Tuning the density of Sn4TeS7 (P3m1) by biaxial strain in the (0001) plane

Aim: the biaxial strain in the (0001) plane that brings the density of Sn4TeS7 (P3m1) to 4.85 g/cm³, within 0.01 g/cm³. Method: r2SCAN+D3(BJ) in VASP 6.6.1. I can run the calculations only at the following settings: -1.5, 0, +1.5 and +3 %.

My first calculation is at 0 %, with a result of 4.75 g/cm³. So far the value is too low. It is known that stretching a crystal usually lowers its density. I therefore choose -1.5 % as the next setting and obtain 4.85 g/cm³. This is within the tolerance, so I stop here.